Using Quantum ESPRESSO 7.5 and PBE+D3(BJ), we look for the pressure at which the calculated density of Cu (fcc) equals 9.786 g/cm³, allowing a deviation of 0.040 g/cm³. The set of possible settings is fixed: runs can be made at 0, 4, 8 and 16 GPa, but not at any other value.

Our first run is at 0 GPa, and it comes out at 9.377 g/cm³. Since the value is too low and pressure raises the density, there is no need to test settings on the other side. The next run, at 4 GPa, produces 9.584 g/cm³. A straight line through the last two runs reaches the target at about 7.9 GPa. The nearest available setting is 8 GPa, and it gives 9.779 g/cm³. This lies within the tolerance of the target, so the search ends here.